### The electron affinity of Sn2SeS3 (single layer) as a function of biaxial strain in its plane

For Sn2SeS3 (single layer), the electron affinity depends on the biaxial strain in its plane. We look for the setting that gives 5.191 eV, within 0.010 eV, using HSE06@PBE in GPAW. The atomic positions and cell shapes had already been relaxed with PBE. The present calculations start from those structures. Not every setting can be computed. The runs are limited to 0, +0.75, +1.5 and +3 %.

A first calculation at 0 % gives 5.082 eV. The opening run, at one extreme of the settings, fell short of the target. Because of this, only settings on one side are left. We try +1.5 % next and obtain 5.153 eV. From the last two points, a straight line predicts the target at roughly +2.30 %. At +3 %, the nearest available setting, we get 5.216 eV. No setting gives a result within the tolerance. The target, 5.191 eV, lies between the results for the neighbours +1.5 % and +3 %. The closer of these is +3 %, at 5.216 eV. If we interpolate linearly, the target would be reached at about +2.40 %.